The goal is a band gap of 4.55 eV, within 0.10 eV, found among 8 crystals of space group F-43m. The band gap of each candidate is calculated in turn with PBE+D3(BJ) in VASP. The structures come from an earlier relaxation with PBEsol.

The table below gives the mean atomic mass of each candidate, which is known beforehand.

```
candidate	mean atomic mass (u)
NaLiAg6I8	106
CsKB6H6	17
Ag8S3O	81
Li2ZnGe	38
ZnGa4CdO8	42
Ag8SO3	79
Al6GaBN8	22
In2SbAs	107
```

In earlier results for crystals of space group F-43m, the band gap was mostly smaller where the mean atomic mass was higher. This helps decide which candidate to try.

Candidate one is NaLiAg6I8, which gives 1.87 eV.

The last result sits below the target. Next comes ZnGa4CdO8, with its lower mean atomic mass of 42 u, and it gives 2.08 eV.

The value falls short, so we pick CsKB6H6, with a lower mean atomic mass of 17 u. Its result is 4.61 eV.

That matches 4.55 eV within the tolerance, so this is our crystal.